**The effective hole mass of crystals that contain aluminium and selection of a candidate with the target value**

The aim was to find which of 11 crystals that contain aluminium has an effective hole mass of 0.984 mₑ to within 0.090 mₑ. Candidates were calculated one after another with SIESTA at the PBE level. The following table lists the candidates together with their minimum direct gap, taken from earlier calculations.

| candidate | minimum direct gap (eV) |
|---|---|
| ScAlSi2O7 (C2) | 4.560 |
| Sc4AlIn2N7 (R3m) | 1.738 |
| LuMgAlO4 (I4mm) | 1.565 |
| Al2InBN4 (Pm) | 2.111 |
| HfAl2GeO6 (P4/mmm) | 2.447 |
| Al2PCl (Pmn2_1) | 1.664 |
| Al4SbAs2P (Cm) | 1.043 |
| BaTiAl2O6 (P4/mmm) | 0.839 |
| Al3InO6 (Cm) | 2.905 |
| NbAlPb2O6 (P4/mmm) | 0.862 |
| BaZrAl2O6 (P4/mmm) | 2.054 |

Among crystals that contain aluminium, a larger minimum direct gap has been found in earlier results to go mostly with a larger effective hole mass, and the selection was guided accordingly.

For Al2PCl, the first candidate, the effective hole mass was calculated as 0.472 mₑ.

The result lay below the target. Accordingly, a candidate with a larger minimum direct gap was selected, namely Al2InBN4 (2.111 eV), which gave 0.652 mₑ.

A straight line through the last two results put the target at a minimum direct gap of about 2.935 eV. Of the candidates left, Al3InO6 came nearest, at 2.905 eV, and gave 3.056 mₑ.

The result lay above the target. Accordingly, a candidate with a smaller minimum direct gap was selected, namely HfAl2GeO6 (2.447 eV), which gave 2.117 mₑ.

The search did not yield the wanted crystal. According to the rule followed and the results collected, its minimum direct gap should lie between 2.111 eV and 2.447 eV. No candidate that remains untried has a minimum direct gap in this interval. The closest result was obtained for Al2InBN4, for which 0.652 mₑ was computed.